The question here is which of 10 crystals that contain cobalt has a net spin moment per atom of 0.33 μB, within 0.06 μB. We calculate the net spin moment per atom for one candidate at a time, using LDA in VASP 6.6.1. Before these calculations, the structures were relaxed with a different method, PBE. For each candidate, the density of states near the Fermi level from earlier calculations is listed here.

| candidate | DOS within 0.2 eV of the Fermi level (states/eV per atom) |
|---|---|
| CaCo2As2 (I4/mmm) | 0.661 |
| Co3Cu3Sn2 (R-3m) | 0.881 |
| La2CoSnO6 (Fm-3m) | 0.196 |
| Co4NiPtRu2 (P2/m) | 1.604 |
| FeCoB (Fmmm) | 0.995 |
| Fe2CoPd (I4/mmm) | 1.010 |
| CoCu (C2/m) | 0.942 |
| Fe2CoPt (Immm) | 1.086 |
| Ga2Co3Sn2 (Cm) | 0.960 |
| FeCoPd2 (Pmmm) | 1.128 |

Earlier results for crystals that contain cobalt show that those with a higher density of states near the Fermi level mostly also have a larger net spin moment per atom. We used this to guide the choice of candidates.

Our first candidate, CoCu, gives a net spin moment per atom of 0.75 μB. To bring the value down, we take CaCo2As2, which has a lower density of states near the Fermi level (0.661 states/eV per atom). This gives 0.25 μB. Since the value is too low, the next choice is Co3Cu3Sn2, with a higher density of states near the Fermi level of 0.881 states/eV per atom. Its result is 0.34 μB. That is within tolerance: Co3Cu3Sn2 gives 0.34 μB, against a target of 0.33 μB.